Task for Al2GaInP4 (R3m): tune the biaxial strain in the (10-10) plane until the density hits 3.37 g/cm³, within 0.01 g/cm³. All runs use PBE+D3 in SIESTA 5.4.2. The setup allows runs at -0.75, 0, +0.75 and +1.5 % and at no other settings.

We start at 0 % and get 3.40 g/cm³. The value so far is too high. Since stretching a crystal usually lowers its density, the next run moves to +0.75 %, which gives 3.37 g/cm³. The value is close enough to 3.37 g/cm³, so the search closes after two runs.